Goal: a mean nearest-neighbour distance of 2.408 Å for Al2AsP (P-4m2), within 0.001 Å, by varying the strain along [110] under uniaxial stress. All runs use r2SCAN+rVV10 in VASP 6.6.1. The available settings are -1, 0, +1 and +2 %. Runs at other settings are not possible.

The search starts at 0 % with a result of 2.402 Å. The current value is too low. Since stretching a crystal usually moves its atoms apart, the next run uses +1 %, which gives 2.405 Å. From a straight line through the last two results, the target lies near +2.0 %. At +2 %, the closest available setting, the result is 2.408 Å. The result lies within the tolerance of the target, and the search stops after three runs.

The complete list of runs, in chronological order, is as follows.

```
strain (%)  mean nearest-neighbour distance (Å)
0                                         2.402
1                                         2.405
2                                         2.408
```